We sought the crystal among 8 films that contain antimony whose ionisation energy is 4.87 eV, within 0.05 eV. The ionisation energy was calculated for one candidate at a time with PBEsol in Quantum ESPRESSO. Earlier calculations provide the band gap for every candidate. These values are given in the following table.

```
candidate           crystal structure                     film  band gap (eV)
CaSb2O6(11-20)                  P-31m                    7.9 Å          1.730
In3Sb2P(11-20)                   P3m1                    4.5 Å          1.290
SrZn2SbAs(11-20)                 P3m1                    6.5 Å          0.589
GaIn2SbAs2(11-20)                P3m1                    4.3 Å          1.332
Al3Ga2Sb4As(11-20)                R3m                    4.3 Å          1.305
In3SbAs2(110)                       –  13 Å, Sb at the surface          0.300
Rb3Sb(0001)                  P6_3/mmc                   22.3 Å          0.204
In5SbAs4(11-20)                   R3m                    4.4 Å          1.387
```

For films that contain antimony, earlier results indicate that the ionisation energy is mostly higher where the band gap is larger. The choice of candidates follows this trend.

1. For the first candidate, Al3Ga2Sb4As(11-20), the ionisation energy came out as 5.10 eV.
2. The value was too high. The next candidate, In3Sb2P(11-20), has a smaller band gap of 1.290 eV, and it gave 5.01 eV.
3. With the result above the target, we turned to SrZn2SbAs(11-20), whose band gap of 0.589 eV is smaller. It yielded 3.86 eV.

The search ended without a match. Given the results so far and the rule that guided the search, the wanted crystal should have a band gap between 0.589 eV and 1.290 eV. None of the untried candidates falls within this interval. The closest result was that of In3Sb2P(11-20), at 5.01 eV.